This search looked for the strain along [010] under uniaxial stress that gave TiSeS (I2_12_12_1) an effective electron mass of 1.305 mₑ, within 0.006 mₑ. The effective electron mass was calculated with WC, using GPAW. For the geometry, structures that had previously been relaxed with PBEsol were used. We were able to run the calculations at -1, 0, +1 and +2 % and at no other settings.

The first run, at +2 %, gave 1.386 mₑ.
Since the first run had been at the end of the available settings and its value was too high, the remaining candidates all lay on one side. Running 0 % next gave 1.307 mₑ.
The result was within the tolerance, and the search ended here after two runs.